**Choosing from point defects in crystals that contain antimony on the basis of maximum gap near the Fermi level**

This entry seeks a crystal with a maximum gap near the Fermi level of 1.5 eV, within 0.1 eV, among 11 point defects in crystals that contain antimony. Each candidate is calculated in turn with PBEsol, using Quantum ESPRESSO. The change in volume per atom of each candidate is known from earlier calculations and is listed below.

```json
[
  {"candidate": "Ti2AlNi2Sb", "crystal structure": "R3m", "defect": "Y-doped, cell of 24 atoms", "change in volume (%)": 3.170},
  {"candidate": "Y2CoAgSb2", "crystal structure": "R3m", "defect": "25% Pt", "change in volume (%)": -0.330},
  {"candidate": "Y3Au3Sb4", "crystal structure": "I-43d", "defect": "8.33% Hg", "change in volume (%)": 0.634},
  {"candidate": "Na3SbO3", "crystal structure": "I-43m", "defect": "P-doped, cell of 28 atoms", "change in volume (%)": 4.535},
  {"candidate": "Al3Ga4SbAs6", "crystal structure": "I-4m2", "defect": "16.7% C", "change in volume (%)": -8.598},
  {"candidate": "SrMnSbF", "crystal structure": "P4/nmm", "defect": "Zn-doped, cell of 32 atoms", "change in volume (%)": 0.307},
  {"candidate": "AlInSbP", "crystal structure": "R3m", "defect": "25% Be", "change in volume (%)": -3.700},
  {"candidate": "BSb", "crystal structure": "zinc blende", "defect": "Ga-doped, cell of 54 atoms", "change in volume (%)": 1.939},
  {"candidate": "Ta3SbO10", "crystal structure": "Pmm2", "defect": "5% F", "change in volume (%)": 1.752},
  {"candidate": "LiZn3SbO6", "crystal structure": "R-3c", "defect": "Cd-doped, cell of 44 atoms", "change in volume (%)": 3.337},
  {"candidate": "Al2GaSb3", "crystal structure": "P3m1", "defect": "Hg-doped, cell of 36 atoms", "change in volume (%)": 0.672}
]
```

The choice is guided by earlier results for point defects in crystals that contain antimony, in which a larger change in volume per atom is mostly accompanied by a larger maximum gap near the Fermi level.

For Y-doped Ti2AlNi2Sb, the first candidate, the maximum gap near the Fermi level comes out at 0.4 eV. With the result below the target, P-doped Na3SbO3 follows, having a change in volume per atom of 4.535 %, which is larger. Its result is 1.5 eV. That result is within the tolerance, and this crystal is therefore the one sought.